The task was to find, by calculation with PBEsol in VASP, the biaxial strain in the (0001) plane at which LaIr3SiGe (P6/mmm) has a volume per atom of 16.020 Å³ within 0.050 Å³. Keep in mind that we can run it at -4.5, -3, -1.5 and 0 %, and at no other setting.

At 0 %, the first calculation gave 17.000 Å³. Up to now the value is too high. It is known that stretching a crystal usually gives it more volume. Following that, the search moves on to -3 %, where the result is 16.342 Å³.

A linear estimate from the last two runs gives about -4.5 %. The next run was therefore at -4.5 %, the nearest available setting, with a result of 16.029 Å³. This result is close enough to 16.020 Å³, so no further runs are needed. The search took three runs in total.